From a set of 16 crystals of space group C2, a crystal with a density of 6.60 g/cm³ (tolerance 0.10 g/cm³) is sought. The calculations are carried out with PBEsol in VASP, for one candidate at a time. The table below gives the known mean atomic mass for every candidate.

| candidate | mean atomic mass (u) |
|---|---|
| Al2Ag2Se3S | 67.3 |
| ZrSnO4 | 45.7 |
| Zr3Si3N8 | 33.6 |
| ScAlSi2O7 | 21.8 |
| Ge7Pb5 | 128.7 |
| V2MnCuSe7 | 70.3 |
| CuAgHgSnTe4 | 125.1 |
| Li2Ga2SeS3 | 41.1 |
| InAlN2 | 42.5 |
| ZnGa2Se2S2 | 61.0 |
| CsRbZrI3Br3 | 103.3 |
| AlCuAs2P2 | 50.4 |
| WSi3O8 | 33.0 |
| K2Hg3Ge2S8 | 72.1 |
| Li4ZrTiO6 | 21.9 |
| ZrHfO4 | 55.6 |

Previous results for crystals of space group C2 suggest that the density is mostly higher when the mean atomic mass is higher, and the candidates are chosen accordingly. The initial calculation, for Zr3Si3N8, returns 4.74 g/cm³. With the value too low, K2Hg3Ge2S8 is chosen next for its higher mean atomic mass of 72.1 u. The calculation returns 4.64 g/cm³. With K2Hg3Ge2S8, the value departs from the target rather than approaching it, so the mean atomic mass cannot be the sole guide. The search is continued. With the value too low, Ge7Pb5 is chosen next for its higher mean atomic mass of 128.7 u. The calculation returns 8.51 g/cm³. A linear estimate from the two most recent results places the target near a mean atomic mass of 100.8 u. The closest remaining candidate is CsRbZrI3Br3 (103.3 u), which yields 4.45 g/cm³. Linear estimation from the two latest results points to a mean atomic mass near 116.8 u. The remaining candidate closest to this is CuAgHgSnTe4 (125.1 u), for which the result is 6.67 g/cm³. The result is within the tolerance, and the search ends with this crystal.